### Target minimum direct gap among crystals that contain aluminium

The question here is which of 12 crystals that contain aluminium has a minimum direct gap of 3.8 eV, to within 0.1 eV. We calculate the minimum direct gap for one candidate at a time with PBEsol in GPAW. Structures were not relaxed in these runs but taken from a prior relaxation with PBE. Below, each candidate is listed with its known mean atomic mass.

```
candidate,structure,mean atomic mass (u)
AlIn3P4,Amm2,62
Al4Ga4As3P5,Cm,48
Al7Sb3As3P,P1,58
Al2Ga3InN6,P3m1,38
Al3GaO6,Cm,25
GaAlAs2,P-4m2,62
CsAlO2,Fd-3m,48
Al3GaO6,R-3,25
AlGa2InS6,Cm,47
La2LuAl3O9,Cmmm,45
Mg2NbAlS6,R3,36
LuYAl2O6,I-42m,41
```

For crystals that contain aluminium, previous results suggest that the minimum direct gap is usually smaller when the mean atomic mass is higher. This steers the search.

We start with AlGa2InS6, which gives 1.1 eV.

This is below the target, so we move to a crystal with a lower mean atomic mass, namely Al3GaO6 (Cm) (25 u), which gives 3.8 eV.

This is the crystal we were looking for, so the search ends here.